### Finding the share of S replaced by Se that gives NiCuS2 (P3m1) a chosen formation energy

Using PBEsol in the unnamed code, we look for the share of S replaced by Se at which NiCuS2 (P3m1) has a formation energy of -0.28 eV/atom, give or take 0.01 eV/atom. In this workflow the setting can take the values 0, 16.7, 50, 83.3 and 100 % and nothing in between.

At 83.3 %, the first calculation gives -0.16 eV/atom.

This is above the target, and one run does not show which way to go, so a second run is made at 16.7 %. It gives -0.24 eV/atom.

We moved in the right direction but are not there yet. Going further, to 0 %, gives -0.28 eV/atom.

The result is within the tolerance, which ends the search.

The runs from this workflow are gathered in the table below, in the order of execution.

```
share replaced (%)  formation energy (eV/atom)
83.3                                     -0.16
16.7                                     -0.24
0                                        -0.28
```